Our task is to find the share of Ni replaced by Pt at which Ni4W (I4/m) has a mean nearest-neighbour distance of 2.589 Å, within 0.010 Å. Calculations with r2SCAN, run in the unnamed code, will answer it. The choice is restricted to 0, 25, 50, 75 and 100 %, since these are the only settings at which a run can be made.

The search opens with a run at 25 %, which gives 2.534 Å.
This is too low, and a single run does not tell us which way to go. A second run at 0 % gives 2.509 Å.
The last two points, joined by a straight line, reach the target at about 80 %. At 75 %, the nearest setting, the result is 2.660 Å.
Drawing a straight line through the last two results, we expect the target at roughly 40 %. We run at 50 %, the closest available setting, and obtain 2.591 Å.
This meets the tolerance, and no further runs are needed.